The question was at which biaxial strain in the (0001) plane the in-plane stress of Ag (hcp) reached -1.6 GPa, within 0.3 GPa. We answered it with EAM calculations in LAMMPS 22 Jul 2025. Runs were possible only at -1.5, -0.75, +0.75 and +1.5 %.

At -1.5 %, the first run gave -3.3 GPa. More stretching needs more tensile stress. The value so far was too low, so this fixed the side to search. We ran -0.75 % and obtained -1.5 GPa. This was within the tolerance. The search stopped. Interpolating between the runs, exactly -1.6 GPa would have been reached at about -0.792 %.